With PBE in CP2K, 16 crystals that contain magnesium are calculated one at a time until a minimum direct gap within 0.10 eV of 1.83 eV is found.

For each candidate, the mean nearest-neighbour distance is already available from previous calculations, as follows.

| candidate | structure | mean nearest-neighbour distance (Å) |
|---|---|---|
| MgCd2O3 | P-3m1 | 2.28 |
| MgZnAl4Te8 | F-43m | 2.77 |
| Mg3CdS4 | P-6m2 | 2.53 |
| MgTiO3 | R-3 | 1.92 |
| MgZrAl2O6 | P4/mmm | 1.97 |
| Mg4ZrSiO8 | C2/m | 1.92 |
| Mg3ZnSe2S2 | I4/mmm | 2.67 |
| Lu2MgO4 | I4/mmm | 2.01 |
| MgCdCo4O8 | F-43m | 1.96 |
| SrMgHfTiO6 | Pmmm | 2.14 |
| MgTiO3 | I4/mcm | 2.00 |
| MgCdTe2 | P-4m2 | 2.83 |
| Mg2SeS | R-3m | 2.67 |
| MgSe | zinc blende | 2.60 |
| Mg4ZnCdO6 | P-3m1 | 2.17 |
| MgZnSiSnO6 | R3 | 1.90 |

For crystals that contain magnesium, previous results show that the minimum direct gap is mostly smaller where the mean nearest-neighbour distance is larger. The next candidate is chosen with this in mind.

Candidate 1: Lu2MgO4. Result: 3.27 eV. Above target. Next: Mg3CdS4, larger mean nearest-neighbour distance (2.53 Å). Result: 1.83 eV. This is the crystal that was sought, and the search ends.